Finding the pressure that gives CaCu2Si2 (I4/mmm) a chosen density

This section searches for the pressure that brings the density of CaCu2Si2 (I4/mmm) to 4.96 g/cm³, to within 0.02 g/cm³, using LDA calculations in Quantum ESPRESSO. Calculations can be run only at the settings 0, 2, 4, 6 and 8 GPa, so the answer has to be taken from among these values.

A first run is made at 4 GPa. It gives 5.05 g/cm³.
Here the value is too high, and pressure raises the density. This points to 2 GPa as the next setting, which yields 4.97 g/cm³.
This is close enough to the target to fall within the tolerance, and the search finishes with two runs.